The surface energy of 13 films that contain indium is computed candidate by candidate at the r2SCAN level in VASP until a value of 1.453 J/m² within 0.050 J/m² is obtained. The following table lists the candidates together with their mean nearest-neighbour distance, taken from earlier calculations.

```
candidate          crystal structure    film  mean nearest-neighbour distance (Å)
InCl(001)                       Cmcm   6.7 Å                                 2.78
In3Ru(001)                  P4_2/mnm  10.9 Å                                 2.68
AlInO3(11-20)                    R3m   8.1 Å                                 1.89
In5As4P(11-20)                   R3m   6.4 Å                                 2.60
In3Sb2As(100)                  I-4m2   9.0 Å                                 2.73
GaIn2SbAs2(010)                   Cm   6.4 Å                                 2.56
InAlN2(010)                       Cm   6.6 Å                                 1.90
Sc3AlInN5(010)                  Imm2   6.7 Å                                 2.17
InSb(10-10)                 wurtzite  11.9 Å                                 2.81
In2O3(001)                      C2/m  13.2 Å                                 2.13
Ga2InAu2(0001)              P6_3/mmc  12.8 Å                                 2.63
GaIn2Te2Se(11-20)               P3m1   8.4 Å                                 2.76
ZnInAgTe3(010)                    Cm   6.7 Å                                 2.66
```

The choice of candidates is guided by earlier results for films that contain indium, in which those with a larger mean nearest-neighbour distance mostly show a lower surface energy. A value of 0.381 J/m² is obtained for InSb(10-10), the first candidate. The value falls short of the target, so a candidate with a smaller mean nearest-neighbour distance is chosen. For In2O3(001) (2.13 Å), 0.964 J/m² is obtained. A smaller mean nearest-neighbour distance is sought next because the value is too low, and AlInO3(11-20), with a mean nearest-neighbour distance of 1.89 Å, gives 1.472 J/m². This crystal is therefore the one sought, and the search was ended after three runs.